## Biaxial strain in the (0001) plane as a means of setting the density of Zn3TeS2 (P3m1)

At which biaxial strain in the (0001) plane does the density of Zn3TeS2 (P3m1) attain 5.110 g/cm³, within a tolerance of 0.010 g/cm³? This question is addressed by LDA calculations in VASP. The set of settings at which runs were possible comprises -2, -1, 0, +1 and +2 % and no others.

An initial calculation at 0 % yields 5.034 g/cm³.

The value obtained so far is too low. Since stretching a crystal usually lowers its density, the next run used -1 %, which gave 5.104 g/cm³. This value lies within the tolerance, and the search therefore ends after two runs.